The search covers 16 crystals that contain arsenic for a density of 2.8 g/cm³, within 0.2 g/cm³. Each candidate is run separately with r2SCAN+D3(BJ) in VASP.

The table gives the known mean atomic mass for every candidate.

| candidate | mean atomic mass (u) |
|---|---|
| InAs (zinc blende) | 95 |
| In3SbAsP (Cm) | 95 |
| In2BiAs (P4mm) | 128 |
| Mg3AsP (Pmm2) | 36 |
| GdAs (rock salt) | 116 |
| As4Te3S3 (C2/m) | 78 |
| Sb2AsO2 (C2/m) | 70 |
| In6SbAs5 (P3m1) | 99 |
| AsS (wurtzite) | 53 |
| ZnHgAsI (P3m1) | 117 |
| Al3B3AsN5 (Cm) | 22 |
| Sb4As2TeSe3 (Cm) | 100 |
| B2AsN (C2) | 28 |
| Al3B5As8 (P3m1) | 46 |
| WAsBr (P6_3mc) | 113 |
| As4SeS (P-3m1) | 68 |

The choice is guided by earlier results for crystals that contain arsenic: a higher mean atomic mass has mostly come with a higher density.

1. First candidate: AsS, with a density of 3.7 g/cm³.
2. To come down, the next choice is Mg3AsP, whose mean atomic mass of 36 u is lower. It gives 2.7 g/cm³.

That matches the target of 2.8 g/cm³, so this is the crystal sought, found after two runs.